Determination of the biaxial strain in the (001) plane that sets the density of SrO (rock salt)

Calculations with PBEsol in VASP determine which biaxial strain in the (001) plane brings the density of SrO (rock salt) to 4.919 g/cm³, within 0.008 g/cm³. Only the settings 0, +0.75, +1.5 and +2.25 % are accessible to the calculations.

Run 1 is made at 0 %. Result: 5.086 g/cm³.

With the result too high, the search turns to the side indicated by physics: stretching a crystal usually lowers its density. Accordingly, +1.5 % is run next and returns 4.974 g/cm³.

The last two runs define a straight line that meets the target at about +2.24 %. At +2.25 %, the nearest setting available, the result is 4.919 g/cm³.

The target is met at +2.25 %, with 4.919 g/cm³, after three runs.